The density of NaNbO3 (P4/mbm) is to reach 4.56 g/cm³, within 0.01 g/cm³, by choice of the biaxial strain in the (100) plane. Runs use PBEsol in VASP. Runs are possible only at the following settings: -1, -0.5, 0, +0.5 and +1 %.

First run at 0 %: 4.59 g/cm³. The current value is too high. It is known that stretching a crystal usually lowers its density. The next setting is therefore +0.5 %, giving 4.56 g/cm³. This meets the target within the tolerance. The search ends after two runs.